Which of 15 germanium-doped crystals that contain nitrogen has a maximum gap near the Fermi level of 4.65 eV, within 0.20 eV? To find out, the maximum gap near the Fermi level is calculated with PBEsol in VASP, one candidate at a time.

Previous calculations supply the starting point here, namely the distance to the site's neighbours of each candidate:

```
candidate   crystal structure                                                                 defect  mean distance to neighbours (Å)
AlGa3In2N6                 Cm                                             Ge-doped, cell of 36 atoms                            1.907
YAl5N6                   P3m1                                             Ge-doped, cell of 36 atoms                            1.895
GaN               zinc blende                                             Ge-doped, cell of 32 atoms                            1.901
B2PN                      R3m                                             Ge-doped, cell of 28 atoms                            1.958
BN                   wurtzite                                             Ge-doped, cell of 36 atoms                            1.795
Al2GaIn3N6                 Cm                                             Ge-doped, cell of 36 atoms                            1.922
Al3Ga2InN6               P3m1                                             Ge-doped, cell of 36 atoms                            1.897
Si5SnN8                    Pm                                             Ge-doped, cell of 28 atoms                            1.869
Al4GaN5                   R3m                                             Ge-doped, cell of 40 atoms                            1.884
Al3B5N8                    Cm                                             Ge-doped, cell of 32 atoms                            1.884
Ga2InN3                 I-4m2      Ge-doped, +2% biaxial strain in the (001) plane, cell of 30 atoms                            1.913
MgTiIn2N4               P-6m2                                             Ge-doped, cell of 32 atoms                            1.895
Al2InN3                  P3m1                                             Ge-doped, cell of 36 atoms                            1.912
Si2N2O                 Cmc2_1                                             Ge-doped, cell of 30 atoms                            1.804
InAlN2                   P3m1  Ge-doped, −0.75% biaxial strain in the (0001) plane, cell of 32 atoms                            1.952
```

For germanium-doped crystals that contain nitrogen, previous calculations show that those with a larger distance to the site's neighbours usually have a smaller maximum gap near the Fermi level, and the search makes use of this trend.

The search starts with Ge-doped Al2InN3, which gives 0.48 eV. Being too low, the result points towards a smaller distance to the site's neighbours, so Ge-doped Si2N2O is tried next. Its distance to the site's neighbours is 1.804 Å, and it yields 4.62 eV. That is within the tolerance, so this crystal is the one the search was looking for, found after two runs.